Adjusting the share of Ga replaced by Sn to reach a target lattice parameter a in AlGa2N3 (Imm2)

Using r2SCAN in the unnamed code, I searched for the share of Ga replaced by Sn at which the lattice parameter a of AlGa2N3 (Imm2) equals 3.1831 Å, within a tolerance of 0.0020 Å. The calculations can only be carried out at 0, 5.56, 10 and 25 %, so the answer is limited to these settings.

The first run, at 5.56 %, gave 3.1694 Å. The result is too low, but a single run cannot indicate the direction. A second run at 0 % gave 3.1510 Å.

A linear estimate based on the last two runs gives about 9.7 %, so I took the nearest available setting, 10 %. It gave 3.1827 Å. With this result the target is met within the tolerance, after three runs.